## Tuning the volume per atom of OsTcO6 (P4/mmm) by pressure

The pressure at which OsTcO6 (P4/mmm) has a volume per atom of 12.7 Å³ (tolerance 0.1 Å³) is determined from a series of RPBE calculations with VASP. Calculations are available only at 0, 4, 8 and 16 GPa.

The first run, at 0 GPa, gives 13.5 Å³.

The result is too high. The next setting, 8 GPa, was taken on the side indicated by the fact that pressure lowers the volume per atom. It gave 13.1 Å³.

A straight line through the last two runs reaches the target at about 16.0 GPa. The nearest available setting is 16 GPa, which gives 12.7 Å³.

This meets the target within the tolerance. No further runs were made.

Complete list of runs, in order of execution:

| pressure (GPa) | volume per atom (Å³) |
|---|---|
| 0 | 13.5 |
| 8 | 13.1 |
| 16 | 12.7 |